This entry determines the strain along [001] under uniaxial stress at which the uniaxial stress of Fe3Co3Ni4 (P4mm) reaches −3.8 GPa, within 0.4 GPa, using PBE calculations in VASP 6.6.1. Runs exist for -2, -1, +1 and +2 % only.

A first calculation at +1 % returns 2.0 GPa. At this point the value is too high. From physics, more stretching needs more tensile stress, so −2 % comes next, with a result of −3.8 GPa. The search is complete after two runs, since the result lies within the tolerance.